# Setting the minimum direct gap of AlAs (wurtzite) by way of the thickness of a film with (10-10) faces

The question is at what thickness of a film with (10-10) faces the minimum direct gap of AlAs (wurtzite) equals 2.093 eV, give or take 0.009 eV. Each run is an r2SCAN calculation in VASP. Only a fixed set of settings can be run here: 3.5, 7, 10.5 and 14 Å.

The first run, at 7 Å, gives 2.208 eV.

The value is above the target. To see which way the setting acts, we try 10.5 Å and get 2.089 eV. This meets the target, and we stop.